Finding the shear strain between [001] and [110] that gives InP (zinc blende) a chosen band gap

We look for the shear strain between [001] and [110] that brings the band gap of InP (zinc blende) to 0.345 eV, within 0.010 eV, using PBEsol calculations in FLEUR. The geometries come from a prior relaxation with HSE06. Runs are possible only at the following settings: 0, +1.8, +3.6 and +5.4 %.

At 0 % the first run gives 0.503 eV. An extreme setting was tried first, and its value is too high. The search therefore moves to the remaining side, starting with +3.6 %, which yields 0.379 eV. A linear estimate from the last two runs gives about +4.6 %. The next run uses the nearest setting, +5.4 %, and gives 0.312 eV. The target 0.345 eV lies between the results of the neighbouring settings +3.6 % and +5.4 %, yet both miss the tolerance. Closest: +5.4 %, giving 0.312 eV. Linear interpolation puts the target at about +4.5 %.